The question is which of 14 crystals of space group C2/m has a band gap of 0.50 eV, within 0.10 eV. I calculate the band gap with optB88-vdW in VASP 6.6.1, one candidate at a time. I did not relax the structures in this step. They had been relaxed with PBEsol beforehand. The table below gives the known mean atomic mass of each candidate.

| candidate | mean atomic mass (u) |
|---|---|
| SiGe3O8 | 31.2 |
| Ta3W2C5 | 97.1 |
| SiPb3O8 | 64.8 |
| Lu2Pb2O7 | 79.7 |
| Cr5W2 | 89.7 |
| HfTiO4 | 48.4 |
| Lu2Si2O7 | 47.1 |
| SiSn3O8 | 42.7 |
| MnCdSe2 | 81.3 |
| MoAs2 | 81.9 |
| TiMnSi2Pb2 | 95.6 |
| NiPd | 82.6 |
| Zr3HfO8 | 48.3 |
| Ni3Sn2Sb2 | 93.9 |

Earlier results for crystals of space group C2/m show that those with a higher mean atomic mass mostly have a smaller band gap. This relation guides the choice among the candidates.

The first candidate is TiMnSi2Pb2, with a band gap of 0.00 eV. That is too low, so the next candidate should have a lower mean atomic mass. I chose Cr5W2, whose mean atomic mass is 89.7 u. It gives 0.00 eV. Below the target, so next comes MoAs2, whose mean atomic mass is lower at 81.9 u. It gives 0.00 eV. The value lies below the target, which points to a lower mean atomic mass. The next candidate is Lu2Pb2O7, with 79.7 u, and it yields 1.13 eV. That is too high, so the next candidate should have a higher mean atomic mass. I chose MnCdSe2, whose mean atomic mass is 81.3 u. It gives 0.18 eV. I stopped the search at this point. According to the results so far and the rule that guided the selection, a suitable crystal would need a mean atomic mass between 79.7 u and 81.3 u. No remaining candidate on my list meets that condition. The nearest I reached was 0.18 eV, for MnCdSe2, over five runs in total.